A search among crystals that contain lanthanum for a given formation energy

The question is which of the 13 crystals that contain lanthanum reaches a formation energy of -2.80 eV/atom within 0.10 eV/atom. Each candidate gets its own calculation with optB88-vdW in SIESTA 5.4.2.

The volume per atom of each candidate is known from earlier calculations. The table lists it.

| candidate | structure | volume per atom (Å³) |
|---|---|---|
| Sr2LaRuO6 | R-3 | 15.0 |
| La2AuPt | Amm2 | 26.5 |
| LaY2ScO6 | Cm | 13.9 |
| LaScNb2O8 | Cm | 13.5 |
| La2ScInO6 | R3 | 14.1 |
| La2GaNi2As | Imm2 | 21.2 |
| La2GaCo2As | Imm2 | 21.0 |
| KLaHfTiO6 | Pm | 13.1 |
| LaScAl2O6 | R32 | 10.6 |
| LaAlSi | P-6m2 | 23.3 |
| La2Zn3Pt3 | Amm2 | 20.2 |
| KLaTi2O6 | Pmm2 | 12.1 |
| LaScO3 | R-3c | 13.4 |

Earlier results on crystals that contain lanthanum give a trend. Where the volume per atom is larger, the formation energy is mostly higher. The choice of candidate follows it.

The first calculation, for LaAlSi, gives -0.67 eV/atom. The result is above the target, so a crystal with a smaller volume per atom comes next. This is Sr2LaRuO6, with 15.0 Å³. Its result is -2.76 eV/atom. This crystal meets the target of -2.80 eV/atom. The search stops here.